Finding the strain along [010] under uniaxial stress at which Sc2GeTe3Se (Imm2) reaches a target transverse strain

Which strain along [010] under uniaxial stress gives Sc2GeTe3Se (Imm2) a transverse strain of −0.24 %, within 0.03 %? Runs with LDA in GPAW are carried out until this is settled. Calculations can be carried out only at the following settings: -3, -1.5, +1.5 and +3 %.

We begin at +3 % and obtain −0.29 %. It is known that a crystal that is stretched in one direction usually shrinks across it. With the present value too low, the search therefore continues with +1.5 %, and the result is −0.16 %. Although the target of −0.24 % lies between the results for +1.5 % and +3 %, which are adjacent among the available settings, neither is close enough. Setting +3 % comes closest, with −0.29 %. Interpolating linearly, the target would be reached at about +2.4 %.